# Finding a crystal with a wanted minimum direct gap among crystals of space group P31m

Using HSE06@PBE in GPAW, we calculate the minimum direct gap of 13 crystals of space group P31m one at a time until we find one at 2.9 eV, within 0.1 eV. We did not relax the structures with the same method. They had been relaxed with PBE before these calculations.

For each candidate we already know the mean atomic mass, as shown below.

```
candidate,mean atomic mass (u)
Mg3Si2SnN6,27.7
Si5GeC6,23.8
B6Sb5N,57.3
Si5SnC6,27.6
Mg6Te2SeS3,48.0
Si5PbC6,35.0
MgZn5O6,37.3
Na2LiGa3Se3S3,49.6
Mg3Zn3TeSe3S2,58.1
Zn3Cd3TeSe3S2,80.2
Na2TeO,47.4
ZrSi5C6,25.3
Al3Ga3Sb3As2P,69.7
```

Among crystals of space group P31m, a higher mean atomic mass has mostly gone together with a smaller minimum direct gap in earlier results. That trend helps decide which candidate to try next. The first candidate is Na2LiGa3Se3S3, and its minimum direct gap comes out as 2.1 eV. This falls short of the target. A candidate with a lower mean atomic mass is needed, and Si5PbC6, with a mean atomic mass of 35.0 u, gives 3.5 eV. From a linear estimate through the last two points, the target corresponds to a mean atomic mass near 41.3 u. The closest candidate left is MgZn5O6, at 37.3 u, which yields 2.9 eV. That matches the target of 2.9 eV within the tolerance, and the search ends after three runs.